### Determination of the strain along [100] under uniaxial stress at which Al7GaAs8 (C2/m) attains a specified volume per atom

At what strain along [100] under uniaxial stress does the volume per atom of Al7GaAs8 (C2/m) reach 18.12 Å³, within 0.01 Å³? Calculations with PBEsol in VASP 6.6.1 are used to answer this. Results can be obtained at -2.25, -1.5, -0.75 and 0 % and at no other setting.

A first run at 0 % gives 18.19 Å³. The value so far is too high. Since stretching a crystal usually gives it more volume, the next setting is −1.5 %, which gives 18.06 Å³.

Linear estimation from the last two runs suggests −0.81 %. Taking the nearest available setting, −0.75 %, one obtains 18.12 Å³. That result lies within the tolerance, and the search is complete.

The runs described above are listed below in the order in which they were carried out.

| strain (%) | volume per atom (Å³) |
|---|---|
| 0 | 18.19 |
| −1.5 | 18.06 |
| −0.75 | 18.12 |